## Finding the right biaxial strain in the (0001) plane for a chosen maximum zone-centre phonon frequency without LO shift in AlInP2 (R3m)

Calculations with PBE, run in Quantum ESPRESSO 7.5, are used here to find the biaxial strain in the (0001) plane that brings the maximum zone-centre phonon frequency without LO shift of AlInP2 (R3m) to 417 cm⁻¹ within 1 cm⁻¹. Runs are possible at -4.5, -3, -1.5 and 0 %, and at no other settings.

The search opens at -1.5 %, with a result of 413 cm⁻¹.

Since the result falls short and one run cannot tell the direction, another run at -3 % is made. The result is 419 cm⁻¹.

No available setting hits the target. Between the neighbouring settings -3 % and -1.5 %, the results bracket 417 cm⁻¹ without either being close enough. Of the pair, -3 % comes nearest, at 419 cm⁻¹. Drawing a straight line between the two results suggests the target would be met at about -2.5 %.